Take LiAgSnSb2 (P-4m2). We change its share of Sb replaced by As until the mean nearest-neighbour distance is 2.6795 Å, within 0.0020 Å. The calculations are PET-OMat-S, done in UPET 0.3.1. There are runs at 0, 25, 50, 75 and 100 %. Those are the only settings we can use.

At 25 %, the first run gives 2.7157 Å.

That is too high. One run does not tell us which way to go, so we try 75 %. It gives 2.6809 Å.

This meets the target 2.6795 Å within the tolerance. No more runs are needed.